The task is to find the thickness of a film with (11-20) faces at which the minimum direct gap of AgBr (wurtzite) reaches 3.3 eV, within 0.1 eV. Each run is a PBE0+D3(BJ) calculation in the unnamed code. A prior relaxation with PBEsol provided the crystal structures for these calculations. Calculations can be performed at 4.4, 8.7, 13.1 and 17.4 Å only.

At 8.7 Å, the first run yields 3.6 eV. With one result too high and no direction known, the next run goes to 4.4 Å. It gives 4.1 eV. The direction was wrong. A run at 17.4 Å, on the opposite side, gives 3.3 eV. The target of 3.3 eV is met within the tolerance after three runs.